## Which strain along [100] under uniaxial stress brings the uniaxial stress of Si2SnO6 (C2) to its target value

Our aim was to locate the strain along [100] under uniaxial stress at which Si2SnO6 (C2) has a uniaxial stress of 0.407 GPa, allowing a deviation of 0.080 GPa, and we did this through a series of PET-OMAD-S calculations in UPET. The set of settings we were able to run comprises -2, -1, +1 and +2 % and nothing else.

A first run at -1 % yielded -0.369 GPa. Since more stretching needs more tensile stress, and the value found so far was too low, the search shifted to +2 %, where the result was 0.779 GPa. A linear estimate from the latest two points places the target at roughly +1.0 %, and the run at the nearest setting, +1 %, returned 0.393 GPa. The result matches the target of 0.407 GPa within the tolerance, and with three runs made the search was finished.